Picking a crystal by its density from among crystals that contain tungsten

The task: find among 12 crystals that contain tungsten one whose density is 7.2 g/cm³, within 0.1 g/cm³. I worked through the candidates one at a time with r2SCAN+rVV10 in VASP.

I started from the known mean atomic mass of each candidate:

| candidate | structure | mean atomic mass (u) |
|---|---|---|
| WMoTeSe3 | P3m1 | 107 |
| Ga3In3WO12 | R3 | 49 |
| WTeS | P3m1 | 114 |
| W3MoTe8 | Imm2 | 139 |
| WMo3O12 | Amm2 | 41 |
| WMo3Se3S5 | Pm | 72 |
| Mn3WO6 | R-3 | 44 |
| TaWTeS3 | P3m1 | 98 |
| WSe3 | P4/nmm | 105 |
| Pt3Ir5WMo7 | Pm | 150 |
| TaWSe2S2 | P3m1 | 98 |
| NbWMo2Se8 | P-6m2 | 92 |

Earlier results offer a useful hint for crystals that contain tungsten. Those with a higher mean atomic mass mostly also have a higher density, so I chose with that in mind.

I started with WTeS, which gives 8.8 g/cm³.

The result is above the target, so I picked TaWSe2S2, whose mean atomic mass is lower at 98 u. It gives 8.1 g/cm³.

Fitting a straight line to the last two results suggests a mean atomic mass of about 77 u. The nearest remaining candidate, WMo3Se3S5 with 72 u, gives 6.3 g/cm³.

The linear estimate from the last two results is a mean atomic mass of about 85 u. NbWMo2Se8, with 92 u, is nearest among those left and gives 7.2 g/cm³.

With this, the search is over: this crystal is the one I was after.